## Finding the wanted formation energy among crystals of space group P6_3/mmc that contain tungsten

Using PBE+U in VASP 6.6.1, we calculate the formation energy of 11 crystals of space group P6_3/mmc that contain tungsten one at a time until one lies within 0.100 eV/atom of 0.404 eV/atom.

The following table gives the volume per atom of the candidates, taken from earlier calculations.

| candidate | volume per atom (Å³) |
|---|---|
| Sr3Fe2WO9 | 13.1 |
| Gd9W4Sb | 27.3 |
| Ba3Mn2WO9 | 14.1 |
| Sr3V2WO9 | 13.2 |
| Ba3V2WO9 | 14.0 |
| Gd9W3MoP | 25.7 |
| Sr3Cr2WO9 | 12.9 |
| Eu9PdW4 | 31.9 |
| Ba3Cr2WO9 | 13.8 |
| Gd6Hf3FeW4 | 22.7 |
| Ba3Ni2WO9 | 13.6 |

Among crystals of space group P6_3/mmc that contain tungsten, a larger volume per atom has mostly gone with a higher formation energy in earlier results. The search uses this to choose candidates.

For Ba3Cr2WO9, the first candidate, the calculation gives −2.804 eV/atom. This is too low, so the next candidate has a larger volume per atom: Gd9W4Sb, with 27.3 Å³. It gives 0.091 eV/atom. The result falls short of the target. We pick a crystal with a larger volume per atom, Eu9PdW4 at 31.9 Å³, and obtain 0.367 eV/atom. The search ends with this crystal, which meets the target after three runs.